**Finding the pressure that gives HfTi3Se8 (C2/m) a target volume per atom**

This search asks at which pressure the volume per atom of HfTi3Se8 (C2/m) reaches 22.624 Å³, within 0.040 Å³. PET-MAD-S 1.6 calculations in UPET answer it. Runs exist only at the following settings: 0, 0.5, 1, 1.5 and 2 GPa.

Starting at 0 GPa, the calculation gives 22.828 Å³.
So far the result is too high. Because pressure lowers the volume per atom, the next run uses 1 GPa and obtains 22.413 Å³.
A straight line through the last two runs reaches the target at about 0.49 GPa. The nearest available setting is 0.5 GPa, which gives 22.609 Å³.
The search stops at 0.5 GPa, where the value of 22.609 Å³ meets the target of 22.624 Å³.